At what biaxial strain in the (0001) plane is the electronic permittivity of TiZnO3 (R-3) equal to 5.88, within 0.01? We answer with PBEsol runs in the unnamed plane-wave code. The search is restricted to -1.2, 0, +1.2 and +2.4 %, since no other settings can be run.

The first run, at 0 %, gives 5.90. One run above the target fixes no direction, so a second is made at +1.2 %, giving 5.94.

The last step went the wrong way, so the next run is at -1.2 %, on the other side. It gives 5.88. This is within the tolerance, and the search stops here, after three runs.